This entry searches 14 crystals that contain arsenic for a transverse speed of sound of 2.066 km/s within 0.040 km/s. Each candidate is calculated in turn with PET-OMAD-S+D3(BJ) in UPET 0.3.1. The table lists the volume per atom of every candidate, taken from earlier calculations.

```json
[
  {"candidate": "Ga5As3P2", "structure": "Imm2", "volume per atom (Å³)": 21.0},
  {"candidate": "B2AsN", "structure": "P-4m2", "volume per atom (Å³)": 9.3},
  {"candidate": "Ga4In2AsP5", "structure": "Cm", "volume per atom (Å³)": 21.6},
  {"candidate": "Ir2SbAsS2", "structure": "P2_1", "volume per atom (Å³)": 16.7},
  {"candidate": "Al8Sb6AsP", "structure": "Amm2", "volume per atom (Å³)": 26.2},
  {"candidate": "In4SbAs2P", "structure": "P-42m", "volume per atom (Å³)": 28.1},
  {"candidate": "Al2In4B2Sb3As5", "structure": "P1", "volume per atom (Å³)": 23.9},
  {"candidate": "Ga6As5P", "structure": "P3m1", "volume per atom (Å³)": 21.5},
  {"candidate": "GaInAs2", "structure": "Pmm2", "volume per atom (Å³)": 24.6},
  {"candidate": "AlIn2SbAs2", "structure": "Imm2", "volume per atom (Å³)": 27.5},
  {"candidate": "Al2GaSb2As", "structure": "I-4m2", "volume per atom (Å³)": 25.9},
  {"candidate": "In6SbAs4P", "structure": "Pm", "volume per atom (Å³)": 27.8},
  {"candidate": "Al2BSbAs2", "structure": "I-4m2", "volume per atom (Å³)": 20.8},
  {"candidate": "In6Sb2As3P", "structure": "P31m", "volume per atom (Å³)": 28.7}
]
```

In earlier results for crystals that contain arsenic, those whose volume per atom is larger mostly have a lower transverse speed of sound. The selection follows this rule, restricted to crystals that contain arsenic. First candidate: Al2BSbAs2, giving 2.874 km/s. The next candidate, Al8Sb6AsP, has a larger volume per atom of 26.2 Å³ and gives 2.668 km/s. The result exceeds the target. Next is In6Sb2As3P, whose volume per atom is larger at 28.7 Å³, and it gives 1.962 km/s. Linear estimate: a volume per atom of about 28.3 Å³. The nearest remaining candidate, In4SbAs2P (28.1 Å³), gives 2.074 km/s. This crystal is the one that was looked for. No further candidates are checked.